# Search among crystals of space group Cmcm that contain oxygen for a specified density

The aim is to identify, among 11 crystals of space group Cmcm that contain oxygen, one whose density equals 5.244 g/cm³ within 0.080 g/cm³. Each candidate is calculated separately in MACE using MACE-MPA-0.

The table below gives the known mean atomic mass for every candidate.

<table>
<tr><th>candidate</th><th>mean atomic mass (u)</th></tr>
<tr><td>BaCdSO</td><td>74.4</td></tr>
<tr><td>SiO2</td><td>20.0</td></tr>
<tr><td>NaSbO3</td><td>38.5</td></tr>
<tr><td>VCdO3</td><td>42.3</td></tr>
<tr><td>Y2SiO5</td><td>35.7</td></tr>
<tr><td>CdSeO4</td><td>42.6</td></tr>
<tr><td>LaNbAl2O7</td><td>36.2</td></tr>
<tr><td>GdYCuO4</td><td>53.4</td></tr>
<tr><td>BaCaZr2O6</td><td>45.6</td></tr>
<tr><td>MgSeO4</td><td>27.9</td></tr>
<tr><td>MgSb2O5</td><td>43.5</td></tr>
</table>

In earlier results for crystals of space group Cmcm that contain oxygen, those with a higher mean atomic mass have, for the most part, a higher density. The selection of candidates takes this into account. Calculated first, Y2SiO5 gives a density of 4.331 g/cm³. This lies below the target. With its higher mean atomic mass of 45.6 u, BaCaZr2O6 is calculated next and gives 5.222 g/cm³. The search ends with BaCaZr2O6, which gives 5.222 g/cm³ and thus lies within the tolerance. In all, two runs were made.